Among 11 crystals of space group P3m1, the one sought has a minimum direct gap of 0.19 eV, allowing 0.03 eV. Its minimum direct gap is obtained candidate by candidate with r2SCAN+D4 in VASP 6.6.1. The geometries used here come from an earlier relaxation with PBE+D3(BJ). Below, the candidates appear with their mean atomic mass, which is known in advance.

```
candidate    mean atomic mass (u)
Ga2TeSe                     86.50
Ga3InSe3S                   74.12
Ga3InSe4                    79.98
Ga2SeS                      62.62
Bi3Te2Se                   160.19
GaIn3TeSe3                  97.34
Ga3InTe2Se2                 92.14
Ga3InTe4                   104.30
In4TeSeS2                   91.25
GaIn3Te4                   115.57
Bi2TeSe                    156.13
```

Among crystals of space group P3m1, a higher mean atomic mass has mostly gone with a smaller minimum direct gap in earlier results, and the search uses this to choose. The search opens with Ga3InSe3S, whose minimum direct gap comes out as 1.11 eV. With the result too high, Bi2TeSe is chosen for its higher mean atomic mass of 156.13 u. It returns 0.17 eV. Here the crystal that was looked for is found, and no further candidates are needed.